Pressure required for a specified minimum direct gap in ZrPtS4 (P2/c)

Target: a minimum direct gap of 1.2 eV for ZrPtS4 (P2/c), tolerance 0.1 eV. Variable: pressure. Calculations: r2SCAN+D3(BJ)-ATM in the unnamed plane-wave code. The geometries used here come from an earlier relaxation with PBE+D3(BJ). The set of permitted settings is 0, 1, 2 and 4 GPa. Runs outside this set are not possible.

The search starts at 2 GPa, which gives 0.8 eV. This is below the target. One run does not show which direction to go, so a second run is made at 1 GPa. It gives 0.9 eV. The step was too small. Going further, to 0 GPa, gives 1.1 eV. This satisfies the tolerance, so no further runs are needed. Total: three runs.

All runs described above are listed below in the order in which they were made.

\begin{tabular}{lr}
\hline
pressure (GPa) & minimum direct gap (eV) \\
\hline
2 & 0.8 \\
1 & 0.9 \\
0 & 1.1 \\
\hline
\end{tabular}